The task is to find the strain along [111] under uniaxial stress at which Ni3Si (Cu3Au type) has a maximum zone-centre phonon frequency without LO shift of 337.84 cm⁻¹, to within 0.30 cm⁻¹. The calculations use PBEsol in Quantum ESPRESSO. Only the following settings are available for runs: -1.6, -0.8, 0, +0.8 and +1.6 %.

Starting at 0 %, we find 340.81 cm⁻¹.
This is too high, and one run cannot tell us which way to go. A second run at +1.6 % gives 336.89 cm⁻¹.
We now know the target lies between 0 % and +1.6 %. So we choose +0.8 % and obtain 337.70 cm⁻¹.
This is within the tolerance, so +0.8 % is our answer, with a value of 337.70 cm⁻¹ after three runs.